The question here is the biaxial strain in the (100) plane at which TiNb4N5 (I4/mmm) attains a density of 7.646 g/cm³, within 0.007 g/cm³, and it is answered by calculations with r2SCAN in the unnamed code. Runs could be performed at -0.5, 0, +0.5 and +1 % and at no other settings.

To begin with, a run at 0 % gives 7.735 g/cm³.

The value so far was too high. Since stretching a crystal usually lowers its density, the next run moved to +1 %, which gave 7.644 g/cm³.

The result falls within the tolerance, which concluded the search.

For exactly 7.646 g/cm³, interpolation between the runs suggests about +0.978 %.